## Adjusting biaxial strain in the (001) plane to reach a target in-plane stress in ReO3 (ReO3 type)

For ReO3 (ReO3 type), the question is which biaxial strain in the (001) plane gives an in-plane stress of 7.88 GPa, with a tolerance of 2.00 GPa. The runs use PBEsol in VASP. Calculations are available only at -2.4, -1.2, +1.2 and +2.4 %.

The calculation at +2.4 %, the first in the series, gives 14.60 GPa.
So far the value is too high. It is known that more stretching needs more tensile stress, and this points to −1.2 % as the next setting. The calculation there gives −9.09 GPa.
A linear estimate from the two latest runs gives about +1.4 %. Running at +1.2 %, the closest available setting, yields 7.86 GPa.
That is within the tolerance: +1.2 % gives 7.86 GPa. In all, three runs were needed.